The maximum zone-centre phonon frequency without LO shift of crystals of three elements: a screening for a target value

Among 15 crystals of three elements, the aim is to find one with a maximum zone-centre phonon frequency without LO shift of 302 cm⁻¹, within 20 cm⁻¹. The maximum zone-centre phonon frequency without LO shift is calculated with MACE-MPA-0 in MACE, one candidate at a time. The following table gives the known mean atomic mass of each candidate.

```
candidate	structure	mean atomic mass (u)
TaNb7N8	P2/m	58.96
Si3SnS8	Pmmm	38.29
Cu3Ag3Sn2	Pm	93.96
Ga2BAs3	Imm2	62.50
Sr3Ni2O5	Immm	46.02
AlSbP2	R3m	52.67
Al2Ga2Pd7	P-6m2	85.30
Pb3SeS2	Immm	127.45
MnCrTe2	Imm2	90.53
Al5CoW2	P4/mmm	70.19
Ta4GeC3	P-43m	104.06
BaPO3	P2_1/c	43.26
LaScO3	C2/m	46.37
Ni3Pd3Sn2	Pmm2	91.59
GdGaGe	P-6m2	99.87
```

In crystals of three elements, the maximum zone-centre phonon frequency without LO shift and the mean atomic mass have mostly varied in opposite directions in earlier results. The search relies on this tendency when choosing candidates.

First, GdGaGe is examined. Its maximum zone-centre phonon frequency without LO shift is 259 cm⁻¹. Too low a value calls for a lower mean atomic mass. The candidate Ni3Pd3Sn2, with 91.59 u, is calculated next and gives 210 cm⁻¹. The result for Ni3Pd3Sn2 moved away from the target, against the rule of thumb. The mean atomic mass is therefore not all that counts. The search goes on. Since the result is too low, a candidate with a lower mean atomic mass is chosen. MnCrTe2 has a mean atomic mass of 90.53 u and gives 179 cm⁻¹. For MnCrTe2, the value moved the wrong way. The mean atomic mass alone does not determine the result. Further candidates are examined. Since the result is too low, a candidate with a lower mean atomic mass is chosen. Al5CoW2 has a mean atomic mass of 70.19 u and gives 348 cm⁻¹. Drawing a straight line through the two latest results gives a mean atomic mass of roughly 75.73 u. Among those left, Al2Ga2Pd7 lies nearest, at 85.30 u. It yields 303 cm⁻¹. This crystal meets the target of 302 cm⁻¹ within the tolerance. Five runs were needed in total.